The target is a formation energy of −0.295 eV/atom, within 0.030 eV/atom. The candidates are 12 crystals that contain selenium. Each is calculated in turn with WC in SIESTA 5.4.2. The following table shows the mean atomic mass for each candidate. These values are known in advance.

```
candidate	structure	mean atomic mass (u)
Zn5Se4S	I-4m2	67.48
Zn3CdSeS3	R3m	60.46
Hg5SeS4	Cm	121.02
MgZn2CdSeS3	Cm	55.33
MgZn2Se3	I-4m2	65.33
GaCuSeO	R3m	57.06
Mg2Zn2SeS3	P3m1	44.32
Hg3Te2Se	C222_1	155.99
LiSbSeO	R3m	55.92
Mg3Pb3Se2S4	Cm	81.72
Ge3Te2Se	I4/mmm	92.01
KNi2Se2	I4/mmm	62.89
```

Among crystals that contain selenium, a higher mean atomic mass mostly goes with a higher formation energy. Earlier results show this. We use it to pick the next candidate. The first calculation is for Zn3CdSeS3. It yields −0.771 eV/atom. The value falls short of the target. We pick a higher mean atomic mass. Hg5SeS4 has 121.02 u and yields −0.297 eV/atom. This matches the target of −0.295 eV/atom. The crystal sought is found after two runs.